# Searching crystals that contain copper for a wanted Debye temperature

The question was which of these 13 crystals that contain copper has a Debye temperature of 388 K, give or take 7 K. I ran the candidates one by one with r2SCAN in VASP 6.6.1.

Below is what earlier calculations give for the volume per atom of each candidate.

| candidate | structure | volume per atom (Å³) |
|---|---|---|
| Ga2CuAgSe4 | I-4 | 23.323 |
| Al2CuAgTe4 | I-4 | 28.978 |
| In2CuAsSe2 | I-4m2 | 25.903 |
| NiCuO2 | Pmmm | 10.283 |
| AlCuHg2Se4 | I-4 | 25.269 |
| MnCu3 | Cu3Au type | 12.462 |
| CuO | P4_2/mmc | 10.788 |
| NiCu2 | fluorite | 13.203 |
| ZrAlCu2 | Heusler | 14.921 |
| Al2CuPSe2 | I-4m2 | 21.202 |
| Cu2HgSiSe4 | I-42m | 22.553 |
| Cu3PSe4 | P-43m | 20.525 |
| Al2CuAuSe4 | I-4 | 22.846 |

For crystals that contain copper, earlier results show a clear trend. A larger volume per atom usually means a lower Debye temperature. So I picked candidates with that in mind.

First up was Al2CuAuSe4. The result was 206 K.

The result was below the target. So I went to a smaller volume per atom and chose NiCuO2 (10.283 Å³). That gave 386 K.

That matches 388 K within the tolerance. This is the one. It took two runs.